Identification of a crystal with a prescribed mean nearest-neighbour distance among crystals of space group Cm

Calculations with r2SCAN in VASP 6.6.1 are performed on one candidate at a time to find which of 16 crystals of space group Cm has a mean nearest-neighbour distance of 2.42 Å, within 0.02 Å. The table below lists the known mean atomic mass of each candidate.

```
candidate,mean atomic mass (u)
Nb3V2N5,45.06
Al6GaAs6P,50.87
HfTa6NbC4,117.09
Al5Sb2P3,47.14
WMo7N8,60.47
B3SbAsP,43.35
ScAlIn2O6,39.76
Ag4TeSe3S2,86.01
AlGa3In2As6,76.28
Ca2AsP5,38.74
GaIn3As2P2,78.25
Zn5Te4Se,91.63
Pb7Te3Se3S,150.16
ZrSnPb2O6,72.03
Ti5Se3S,56.48
MgTiSe3,61.82
```

Earlier results indicate that, within crystals of space group Cm, the mean nearest-neighbour distance mostly rises with the mean atomic mass: those with a higher mean atomic mass have a larger mean nearest-neighbour distance. The search was directed on this basis.

1. A value of 2.54 Å is found for the first candidate, Ti5Se3S.
2. The result lies above the target. Accordingly, B3SbAsP, whose mean atomic mass of 43.35 u is lower, is calculated next and gives 2.03 Å.
3. A straight-line estimate through the latest two results gives a mean atomic mass of about 53.39 u. Of the candidates not yet calculated, Al6GaAs6P lies nearest, at 50.87 u, and yields 2.43 Å.

This crystal is therefore the one that was sought, and the search was concluded after three runs.